# Locating a target band gap for ZnS (P6_3mc) by scanning the shear strain between [1-100] and [11-20]

We determine the shear strain between [1-100] and [11-20] at which the band gap of ZnS (P6_3mc) reaches 2.69 eV within 0.01 eV, using r2SCAN calculations in the unnamed plane-wave code. Runs are available at 0, +2.25, +4.5 and +6.75 % and at no intermediate values.

At 0 %, the initial calculation yields 2.74 eV.

An initial calculation at the limit of the range gave a value above the target. Only settings in one direction are therefore left, and +2.25 % follows with 2.69 eV.

Agreement with the target of 2.69 eV is within the tolerance, which concludes the search after two runs.